## Matching a required density within crystals of space group Fm-3m

The task is to identify which of 11 crystals of space group Fm-3m reaches a density of 8.592 g/cm³ within 0.200 g/cm³. Calculations with r2SCAN in the unnamed plane-wave code treat one candidate at a time.

Each candidate's mean atomic mass is known in advance and appears in the following table.

| candidate | mean atomic mass (u) |
|---|---|
| MgPb2TeO6 | 66.23 |
| Sr2ZrHfO6 | 54.09 |
| Sr2ZrGeO6 | 43.51 |
| Ca2ScTaO6 | 40.21 |
| Sr2MgReSe6 | 85.96 |
| Sr6ZrO8 | 49.66 |
| Sr2MgReS6 | 57.81 |
| MnPt6O8 | 90.23 |
| Al7Cu | 31.55 |
| Ni7Cu | 59.30 |
| SrSn2PbO6 | 62.82 |

Among crystals of space group Fm-3m, a higher mean atomic mass mostly goes with a higher density, according to earlier results. The search makes use of this.

Starting with Sr2ZrHfO6, the density is found to be 6.363 g/cm³.

Too low a value calls for a higher mean atomic mass, so MgPb2TeO6 (66.23 u) follows. It gives 8.640 g/cm³.

With this result the search for a crystal matching 8.592 g/cm³ is complete.